This part looks for a crystal among 15 crystals of space group Pmm2 whose transverse speed of sound is 2.332 km/s, with a tolerance of 0.100 km/s. Candidates are calculated one after the other with SevenNet-l3i5, using SevenNet. For every candidate, the mean atomic mass is already available, as shown below.

| candidate | mean atomic mass (u) |
|---|---|
| BaSn2PbO6 | 67.79 |
| InCdAg2 | 110.74 |
| TaWMo2P4 | 85.07 |
| Al3BSb2As2 | 60.64 |
| Ga4SbAsP2 | 67.19 |
| In2Ni6BiSb | 91.25 |
| Al3GaSb2As2 | 68.00 |
| SrCaZr2O6 | 40.61 |
| In4SbAsP2 | 89.74 |
| CuAg5Sn2 | 105.04 |
| Al4SbAsP2 | 45.82 |
| Ni3CuAg2Sn2 | 86.60 |
| Ta5NbHgSn | 164.62 |
| TiVN2 | 31.71 |
| TiNbN2 | 42.20 |

Earlier results for crystals of space group Pmm2 show that those with a higher mean atomic mass mostly have a lower value of the transverse speed of sound. This was used to guide the choice of candidates.

1. Starting with Ni3CuAg2Sn2, the transverse speed of sound comes out as 1.717 km/s.
2. The result lies below the target, so Al3GaSb2As2 is tried next, as its mean atomic mass is lower (68.00 u). It gives 2.361 km/s.

This matches the target of 2.332 km/s within the tolerance, so the search among the crystals ends here.